Calculations with PBEsol in VASP were used to determine the biaxial strain in the (001) plane at which Si2GeO6 (C2) attains a density of 3.067 g/cm³, within 0.010 g/cm³. Only the settings -2, -1, 0, +1 and +2 % are accessible in the present set of runs.

At 0 %, the initial calculation yields 3.170 g/cm³. At this stage the result was too high. It is known that stretching a crystal usually lowers its density, so +2 % was chosen next, giving 3.067 g/cm³. Since this result is within the tolerance, no further runs were needed. In total, the search took two runs.